Here we search 8 crystals of four elements for one with a band gap of 3.966 eV, accepting a deviation of 0.200 eV. The calculations, made one candidate at a time, use evGW0@r2SCAN in VASP 6.6.1. The crystal structures used here had previously been relaxed with r2SCAN+D3(BJ). For every candidate the mean atomic mass is already known, as listed in the following table.

```
candidate          mean atomic mass (u)
TiAs2O6F2 (P-3m1)                 30.15
BaP2H4O4 (Ccce)                   24.30
Hf2Sn2SeS7 (P3m1)                 74.82
TiP2O6F2 (P-3m1)                  22.16
WMo3Se4S4 (Cm)                    76.32
WMo3SeS7 (Cm)                     64.59
TiN2O6F2 (P-3m1)                  19.08
TiSb2O6F2 (P-3m1)                 38.67
```

Earlier results for crystals of four elements show that those with a higher mean atomic mass mostly have a smaller band gap. We use this trend to guide our choice.

1. The first candidate is WMo3SeS7, with a calculated band gap of 1.408 eV.
2. We are below the target, so we look for a lower mean atomic mass. The choice falls on TiSb2O6F2, with 38.67 u, which gives 3.940 eV.

This is the crystal we were looking for, and the search ends here after two runs.